Which of 11 crystals of three elements has a volume per atom of 9.5 Å³, to within 0.7 Å³? We calculate the volume per atom with PBEsol in VASP, one candidate at a time.

The mean atomic mass is already known for every candidate and is listed below.

\begin{tabular}{lrr}
\hline
candidate & structure & mean atomic mass (u) \\
\hline
Fe3Ni3Pt2 & P4mm & 91.7 \\
Mg5Te3Se2 & Cm & 66.2 \\
La3Pt3Bi4 & I-43d & 183.8 \\
KTiS2 & P-3m1 & 37.8 \\
NbPbC2 & P-3m1 & 81.0 \\
ZrBeSi & P6\_3/mmc & 42.8 \\
FeHO2 & Cm & 22.2 \\
GaInSe3 & R32 & 84.3 \\
Zn5SeS4 & I-4m2 & 53.4 \\
Nb3CN2 & P6\_322 & 53.1 \\
GaInTe2 & I4/mcm & 109.9 \\
\hline
\end{tabular}

We choose with a rule drawn from earlier results for crystals of three elements: a higher mean atomic mass mostly means a larger volume per atom. For the first candidate, La3Pt3Bi4, the calculation gives 25.8 Å³. That is too high, so next we take a crystal with a lower mean atomic mass: GaInSe3, whose mean atomic mass is 84.3 u. It gives 23.4 Å³. The result lies above the target. We therefore move to FeHO2, with a lower mean atomic mass of 22.2 u, and obtain 9.0 Å³. This result is within the tolerance of the target value, so the search stops, having needed three runs.